**Selecting from crystals that contain strontium by formation energy**

Target: a formation energy of −3.171 eV/atom, within 0.100 eV/atom, among 14 crystals that contain strontium. Candidates are computed one by one using SevenNet-0 in SevenNet. Below are the mean nearest-neighbour distances of the candidates, as found in earlier calculations.

```
candidate	structure	mean nearest-neighbour distance (Å)
BaSrZrNbO6	P4mm	2.238
SrCa6Pb	P4/mmm	3.641
Sr2Mn2ZnSn3	I4mm	2.893
Sr2TiN2F2	I4/mmm	2.252
Sr2CeWS6	P4/mmm	2.625
KSrHfBiO6	P4/nmm	2.248
SrMnAuAs2	I-4m2	2.780
Sr3HfTiO7	I4mm	2.146
SrPb3	Cu3Au type	3.564
SrTiSeO2	Pmm2	2.196
BaSrZrTiO6	P4mm	2.173
Ba6Sr6Pb4S3O	Fmm2	2.977
Ba3SrZr2Hf2O12	I4mm	2.267
BaSrRu2O6	Fm-3m	2.179
```

Earlier results for crystals that contain strontium show that those with a larger mean nearest-neighbour distance mostly have a higher formation energy, which guides the choice.

The search begins with Sr2TiN2F2, at −2.222 eV/atom.

Too high. Next is Sr3HfTiO7, with the smaller mean nearest-neighbour distance of 2.146 Å, giving −3.203 eV/atom.

That matches −3.171 eV/atom within tolerance, and this crystal is the one looked for, found after two runs.